Which of 15 crystals of space group P-6m2 has a bulk modulus of 293.49 GPa, within 10.00 GPa? We calculate the bulk modulus for one candidate at a time. Each run uses PBEsol in the unnamed plane-wave code. The table below lists the volume per atom of each candidate from earlier calculations.

| candidate | volume per atom (Å³) |
|---|---|
| Nb2SiC | 13.61 |
| HfTaCu2 | 15.69 |
| ZrHfNb2N4 | 10.98 |
| TiTaAg2 | 16.77 |
| Ta2WN3 | 10.43 |
| Ta3V2N5 | 9.80 |
| TaCo6W | 11.33 |
| W3MoN4 | 10.03 |
| BaAlGa | 28.82 |
| ZrTaCu2 | 15.80 |
| Cu3Ag3Sn2 | 16.14 |
| Fe3Ge2 | 12.99 |
| Na2LiCuS2 | 17.43 |
| AlGaIn2Se6 | 24.30 |
| TiTaCu2 | 14.48 |

The choice is guided by earlier results for crystals of space group P-6m2. In those, the volume per atom and the bulk modulus mostly move in opposite directions. A larger volume per atom therefore points to a lower bulk modulus. We start with W3MoN4. The result is 395.47 GPa. This is too high. So we pick a crystal with a larger volume per atom: TiTaCu2, with 14.48 Å³. It gives 151.12 GPa. The last two results give a linear estimate. The target should lie at a volume per atom of about 11.89 Å³. Among those left, TaCo6W is closest at 11.33 Å³. It yields 295.28 GPa. This crystal meets the tolerance. The search ends after three runs.